Task: among 12 crystals that contain titanium, find one whose formation energy is -3.166 eV/atom, within 0.090 eV/atom. Candidates are computed one after another. We use HSE06 in VASP. Below, each candidate appears with its known mean atomic mass.

| candidate | mean atomic mass (u) |
|---|---|
| TiGeO4 (I-4m2) | 30.75 |
| Zr2TiSiO8 (Cmm2) | 32.20 |
| La2MgTiO6 (R-3) | 44.60 |
| Ti4Pd3PtGe4 (P-43m) | 83.03 |
| SrSc2TiO6 (P4/mmm) | 32.14 |
| TiGeO3 (cubic perovskite) | 33.70 |
| Na4TiZn2SnSe6S2 (Cm) | 57.95 |
| TiIrSb (half-Heusler) | 120.62 |
| HfTiSe4 (Pc) | 90.37 |
| TiTa3C4 (Pm-3m) | 79.85 |
| TiSiO4 (F-43m) | 23.32 |
| Ti4PdPt3Ge4 (P-43m) | 97.80 |

Earlier results for crystals that contain titanium show a pattern. Those with a higher mean atomic mass mostly have a higher formation energy. This guides the choice.

We start with SrSc2TiO6. The result is -2.601 eV/atom. The value is too high. We choose TiSiO4, whose mean atomic mass is lower, at 23.32 u. It returns -3.087 eV/atom. This crystal meets the target of -3.166 eV/atom. The search stops here.